## Finding the pressure that gives NiAs (NiAs type) a target lattice parameter a

This search asks at which pressure the lattice parameter a of NiAs (NiAs type) reaches 3.5725 Å, within 0.0040 Å. PBE calculations in VASP 6.6.1 answer it. A run is possible at 0, 2.5, 5 and 10 GPa, and at no setting in between or beyond.

A first run at 0 GPa returns 3.6502 Å. The value so far is too high. Since pressure usually shortens the lattice parameters, the search moves to 5 GPa, which gives 3.6087 Å.

A straight line through the last two runs reaches the target at about 9.4 GPa. The nearest available setting is 10 GPa, which gives 3.5729 Å. The target, 3.5725 Å, is reached within the tolerance, and the search stops.